### Solution: choosing the pressure that gives ZrTi9Ge6 (Amm2) its wanted lattice parameter a

Question: which pressure gives ZrTi9Ge6 (Amm2) a lattice parameter a of 5.11 Å, within 0.01 Å? It is answered by runs with r2SCAN in VASP 6.6.1. Only the following settings are available: 0, 3, 6 and 9 GPa.

To begin, 0 GPa is tried, giving 5.23 Å. So far the result is too high, and pressure usually shortens the lattice parameters. This points to 6 GPa as the next setting. It gives 5.15 Å. Next comes 9 GPa, the available setting nearest to 9.0 GPa, where a straight line through the last two runs reaches the target. It gives 5.11 Å. This is within the tolerance, so the search ends here.